# Search for the share of Ga replaced by Al that gives Ga3In4As7 (C2) a target density

At which share of Ga replaced by Al does Ga3In4As7 (C2) have a density of 5.45 g/cm³? A deviation of up to 0.03 g/cm³ is accepted. The search uses PET-MAD-S 1.6 calculations run in UPET 0.3.1. No runs can be made at settings other than 0, 33.3, 66.7 and 100 %.

The first run is made at 33.3 %. It gives 5.27 g/cm³. The result lies below the target. The direction of change is not yet known. A second run follows at 100 %. It gives 4.88 g/cm³. By a straight line through the last two points, the target lies near 3 %. 0 % is the nearest setting available. It yields 5.46 g/cm³. This matches the target of 5.45 g/cm³ closely enough. The search ends.